The task for Fe9CoPdPt (Pm) is to find the strain along [001] under uniaxial stress that brings its mean nearest-neighbour distance to 2.4879 Å, within 0.0005 Å, using PET-OMat-S calculations in UPET 0.3.1. Runs can be done at -1.6, -0.8, 0, +0.8 and +1.6 % only.

Starting point 0 % yields 2.4948 Å. Because stretching a crystal usually moves its atoms apart, a value that is too high means stepping toward -0.8 %. Result: 2.4912 Å.

From the last two runs, a linear estimate gives roughly -1.53 %. The closest setting that can be run is -1.6 %, and it yields 2.4876 Å. Done after three runs: -1.6 % gives 2.4876 Å, close enough to 2.4879 Å.

Runs so far, in chronological order:

```
strain (%)	mean nearest-neighbour distance (Å)
0	2.4948
-0.8	2.4912
-1.6	2.4876
```